The question is which strain along [001] under uniaxial stress brings the volume per atom of ScTaPb2O6 (Pmm2) to 14.088 Å³, within 0.020 Å³. Each run uses MACE-MPA-0 in MACE. Only the settings -2, -1, 0, +1 and +2 % are available for runs.

Run one: 0 %, with 14.236 Å³. So far the result is too high, and stretching a crystal usually gives it more volume. The search therefore moves to -2 %: 14.080 Å³. That is close enough to 14.088 Å³, within tolerance, so no further run is made.